# On the dependence of the mean nearest-neighbour distance of PtSeS (single layer) on biaxial strain in its plane

For PtSeS (single layer), we seek the biaxial strain in its plane that brings the mean nearest-neighbour distance to 2.449 Å, allowing a deviation of 0.001 Å. The values come from GPAW calculations with PBE. Calculations are available at 0, +1, +2 and +3 % and at no other settings.

The search opens with a run at 0 %, which gives 2.442 Å. The value so far is too low. Since stretching a crystal usually moves its atoms apart, the next setting is +2 %, which gives 2.457 Å. Drawing a straight line through the two latest points, one expects the target at roughly +0.9 %. At +1 %, the nearest setting available, the calculation gives 2.450 Å. This lies within the tolerance of the target, and the search ends after three runs.

Each of the runs discussed so far appears in the table that follows, arranged in order of execution.

\begin{tabular}{lr}
\hline
strain (\%) & mean nearest-neighbour distance (Å) \\
\hline
0 & 2.442 \\
2 & 2.457 \\
1 & 2.450 \\
\hline
\end{tabular}